**AlGaAsN (R3m): reaching a target volume per atom by varying the biaxial strain in the (0001) plane**

At which biaxial strain in the (0001) plane does the volume per atom of AlGaAsN (R3m) reach 16.699 Å³, within 0.030 Å³? We answer this with calculations using PBEsol in VASP 6.6.1. The calculations can be done only at -0.75, 0, +0.75 and +1.5 %.

The first setting tried is +1.5 %. It yields 16.879 Å³. The result so far is too high. We know that stretching a crystal usually gives it more volume. So the next run uses 0 %. It gives 16.506 Å³. By a straight line through the last two points, the target lies at about +0.78 %. We run at +0.75 %, the nearest setting. This gives 16.692 Å³. The tolerance is met. The search took three runs in total.

The following table summarizes each run from the steps above. Rows appear in the order of the calculations.

```
strain (%)  volume per atom (Å³)
1.5                       16.879
0                         16.506
0.75                      16.692
```